### Target minimum direct gap for AlInSbP (Pmm2): scan of strain along [100] under uniaxial stress

The minimum direct gap of AlInSbP (Pmm2) is to reach 0.37 eV within 0.01 eV. The strain along [100] under uniaxial stress needed is found by calculations with PBEsol in VASP. The available settings are limited to 0, +0.75, +1.5 and +2.25 %.

At 0 %: 0.26 eV.
+1.5 % is tried next, as the first run, made at the outermost setting, came out too low and left settings on one side only. Result: 0.37 eV.
That matches 0.37 eV within tolerance, and the search stops here, after two runs.